# Searching crystals that contain lead for a target elastic constant C11

The target is an elastic constant C11 of 197.5 GPa with a tolerance of 6.0 GPa, among 12 crystals that contain lead. Calculations use MACE-MPA-0 in MACE, one candidate at a time. Earlier calculations give the mean nearest-neighbour distance of each candidate:

\begin{tabular}{lrr}
\hline
candidate & structure & mean nearest-neighbour distance (Å) \\
\hline
MnCo3Si3Pb & R3 & 2.355 \\
HfAu2PbO4 & P-3m1 & 2.102 \\
Si2Ge3Pb & I-4m2 & 2.481 \\
CaTa2Pb2 & P4/nmm & 2.970 \\
Li9Pb4 & P6\_3/mmc & 2.870 \\
LaTiPb & P6\_3/mmc & 3.106 \\
Si5Ge2PbC4 & R3 & 2.034 \\
ZnPb6Te7 & R-3m & 3.206 \\
PtSnPbC & P3m1 & 2.367 \\
Si4Ge2PbC3 & P3m1 & 2.146 \\
HgPbS2 & R-3m & 2.850 \\
Pb2SeS & R-3m & 3.044 \\
\hline
\end{tabular}

Among crystals that contain lead, a larger mean nearest-neighbour distance has mostly gone with a lower elastic constant C11 in earlier results, and the search uses this.

The search starts with Pb2SeS, which yields 74.7 GPa.

The result lies below the target. A crystal with a smaller mean nearest-neighbour distance comes next, Si4Ge2PbC3 (2.146 Å), and gives 201.4 GPa.

This crystal is the match, and the search concludes.